Finding a crystal with a chosen defect formation energy among gallium vacancies

I searched 13 gallium vacancies for a defect formation energy of 6.71 eV, allowing 0.30 eV either way, calculating one candidate at a time with SevenNet-0 in SevenNet. Earlier calculations give the outward shift of the neighbours for all candidates. I list them below.

```
candidate,crystal structure,defect,mean outward shift of neighbours (Å)
Y2Ga8Co,P4/mmm,"Ga vacancy (site 2 of 3), cell of 32 atoms",-0.03
GaInSb2,P-4m2,"Ga vacancy, cell of 31 atoms",-0.24
Al2Ga3N5,Cm,"Ga vacancy (site 1 of 3), cell of 29 atoms",0.11
GaIn3Sb3As,Pmm2,"Ga vacancy, cell of 31 atoms",-0.16
Ga3InO6,R3,"Ga vacancy (site 2 of 3), cell of 39 atoms",0.18
Al3Ga2InN6,P3m1,"Ga vacancy (site 1 of 2), cell of 35 atoms",0.22
Al2GaAs2P,P3m1,"Ga vacancy, cell of 23 atoms",-0.27
Al2GaInN4,Cm,"Ga vacancy (site 1 of 2), cell of 31 atoms",0.15
Ga4In2Sb5As,Pm,"Ga vacancy (site 2 of 4), cell of 23 atoms",-0.20
HfTiGa4,I-4m2,"Ga vacancy (next to 6 Ga, 4 Hf and 2 Ti), cell of 23 atoms",-0.03
Ga6AsP5,Cm,"Ga vacancy (site 6 of 6), cell of 35 atoms",-0.08
AlGaIn2O6,R3,"Ga vacancy, cell of 39 atoms",0.23
Ga3InN4,P3m1,"Ga vacancy (site 3 of 3), cell of 31 atoms",0.28
```

The choice of candidates follows earlier results for gallium vacancies: there, those whose outward shift of the neighbours is larger mostly have a defect formation energy that is higher as well.

The search began with the Ga vacancy in HfTiGa4, which gave a defect formation energy of 1.58 eV. Since the result was too low, the next candidate needed a larger outward shift of the neighbours. I chose the Ga vacancy in Ga3InN4, with 0.28 Å, and got 6.67 eV. Since this result is within the tolerance, I stopped here. This is the crystal the search was for.